For GaBAsN (P-6m2), the biaxial strain in the (0001) plane is sought that gives a volume per atom of 15.990 Å³ to within 0.030 Å³. Each setting is evaluated with PBE+D3(BJ) in Quantum ESPRESSO 7.5. Calculations are available only at -1, -0.5, 0, +0.5 and +1 %, so the question can be answered only for these settings.

At 0 %, the initial calculation yields 15.686 Å³. It is known that stretching a crystal usually gives it more volume. With the current value too low, the search therefore continues at +0.5 %, where the result is 15.843 Å³. From a straight line through the latest two points, the target is expected at about +0.97 %. The next run therefore uses +1 %, the closest available setting, and yields 15.994 Å³. The result is close enough to the target value of 15.990 Å³, so the search ends after three runs.